For 12 crystals that contain lutetium, the band gap is calculated successively with PBEsol in VASP 6.6.1 until one is found with a value of 4.257 eV, within 0.200 eV.

For each candidate the volume per atom is known from prior calculations, as set out below.

```
candidate,structure,volume per atom (Å³)
Lu2C2O7,C2/m,10.18
Lu3YS3O3,Pm,17.81
LuAl4In3O12,R3,10.19
Lu2AsPO8,I-4m2,11.81
Ca2LuRuO6,C2/m,12.47
LuYTa2O8,P2,11.83
NaLuPd6O8,Pm-3,11.60
Lu2MgTa,Heusler,22.25
LuNiPtSi2,I4mm,15.49
LuScAl2O6,R3,9.94
LaLu2YO6,R32,13.88
LuV2BiO8,I-4,11.91
```

The choice of candidates rests on earlier findings for crystals that contain lutetium, according to which their volumes per atom and band gaps mostly vary in opposite directions. The search begins with LuAl4In3O12, for which the calculation gives 2.659 eV. The value lies below the target. The next candidate is therefore LuScAl2O6, with a smaller volume per atom of 9.94 Å³, and its calculation yields 4.812 eV. Because this value is above the target, the next calculation concerns Lu2C2O7, whose volume per atom is larger, at 10.18 Å³. It returns 4.189 eV. The result matches the target of 4.257 eV, so this crystal is the one sought, found after three runs.